The search covers 11 crystals that contain oxygen, and ends when a candidate with a band gap of 6.8 eV, within 0.2 eV, is found. Each HSE06 calculation is done in VASP. The geometries come from an earlier relaxation with LDA.

Each candidate's mean atomic mass is available beforehand and is given in the table.

```
candidate  structure  mean atomic mass (u)
Si2CO6          C222                 18.24
GeO2          P3_121                 34.88
MoO2        P4_2/mnm                 42.65
SiGeN2O           Cc                 28.95
Y2SO2          P-3m1                 48.37
HfSi3O8         C2/m                 32.56
In2Ge2O7        C2/m                 44.26
CeO2        I4_1/amd                 57.37
Gd2SO2         P-3m1                 75.71
ScAlO3           R3c                 23.99
Sc2TiGeO6         R3                 30.64
```

Candidates are picked using a trend seen in earlier results for crystals that contain oxygen, where a higher mean atomic mass mostly goes with a smaller band gap. GeO2 is tried first and gives 5.3 eV. The value is below the target. The next candidate has a lower mean atomic mass: ScAlO3, at 23.99 u, which gives 6.8 eV. This is the crystal that matches 6.8 eV, so the search finishes here.